Selecting from films with (001) faces that contain carbon by density of states near the Fermi level

Problem: which of the 15 films with (001) faces that contain carbon has a density of states near the Fermi level of 0.414 states/eV per atom, to within 0.020 states/eV per atom? The density of states near the Fermi level is calculated with PBEsol in GPAW 26.7.0, one candidate at a time.

For reference, earlier calculations provide the mean nearest-neighbour distance of every candidate:

| candidate | crystal structure | film | mean nearest-neighbour distance (Å) |
|---|---|---|---|
| SnC(001) | Pnnm | 7.1 Å | 1.812 |
| GeC(001) | rock salt | 15.2 Å | 2.153 |
| Hf3W2C5(001) | – | 12 Å, W at the surface | 2.160 |
| Hf3Ti2C5(001) | – | 12 Å, Ti at the surface | 2.188 |
| WC(001) | Cmcm | 4.5 Å | 2.000 |
| HfC(001) | rock salt | 20.7 Å | 2.276 |
| ZrTa2C3(001) | I4/mmm | 13.5 Å | 2.192 |
| ZrHf2C3(001) | Immm | 19.6 Å | 2.272 |
| TaNb2C3(001) | I4/mmm | 20.0 Å | 2.180 |
| HfTa2C3(001) | Cmcm | 4.5 Å | 2.163 |
| NbC(001) | rock salt | 13.3 Å | 2.166 |
| Ta2VC3(001) | Immm | 9.2 Å | 2.115 |
| TiC(001) | rock salt | 8.6 Å | 2.109 |
| Hf2TiC3(001) | – | 14 Å, Ti at the surface | 2.204 |
| Co2C(001) | Pnnm | 4.3 Å | 1.837 |

Among films with (001) faces that contain carbon, a larger mean nearest-neighbour distance has mostly gone with a lower density of states near the Fermi level in earlier results, and we use this to choose.

The first candidate is HfTa2C3(001). Its density of states near the Fermi level comes out at 0.312 states/eV per atom. Too low, so Ta2VC3(001) is tried next, with its smaller mean nearest-neighbour distance of 2.115 Å. Result: 0.563 states/eV per atom. The linear estimate for the mean nearest-neighbour distance is about 2.143 Å. The nearest candidate left is GeC(001) (2.153 Å), giving 0.400 states/eV per atom. This is the crystal we were looking for, so the search ends here.